The task is to find the biaxial strain in the (0001) plane at which GaSe (P6_3mc) has a density of 4.867 g/cm³, allowing a deviation of 0.020 g/cm³. To do so, we perform calculations with PBE+D3(BJ) in the unnamed code. The calculations can be carried out only at the following settings: -2.4, -1.2, 0, +1.2 and +2.4 %.

The first run, at 0 %, gives 5.039 g/cm³. The current value is too high. From physics we expect the following: stretching a crystal usually lowers its density. Following this, we continue with +1.2 % and obtain 4.955 g/cm³. If we draw a straight line through the last two runs, it meets the target at roughly +2.5 %. We therefore take the nearest available setting, +2.4 %, and obtain 4.874 g/cm³. The value of 4.874 g/cm³ at +2.4 % lies within the tolerance of the target, 4.867 g/cm³, so no further runs are required. The search took three runs.

Each run mentioned in this section appears in the table below, in chronological order.

| strain (%) | density (g/cm³) |
|---|---|
| 0 | 5.039 |
| 1.2 | 4.955 |
| 2.4 | 4.874 |